## Choosing the biaxial strain in the (010) plane for Zn6CdO7 (Imm2) to reach a set band gap

The target is a band gap of 0.302 eV for Zn6CdO7 (Imm2), to within 0.005 eV. Runs with LDA in CP2K 2026.2 at different values of the biaxial strain in the (010) plane are used to locate it. These calculations start from structures that had previously been relaxed with PBEsol. Only the settings 0, +0.8, +1.6 and +2.4 % were available for the runs.

The initial setting is 0 %, and it gives 0.332 eV.

The starting setting was at one end of the range, and the value it produced is too high. This leaves only settings on one side to try. We therefore continue with +0.8 %, which yields 0.299 eV. The result is close enough to the target of 0.302 eV, and the search stops after two runs.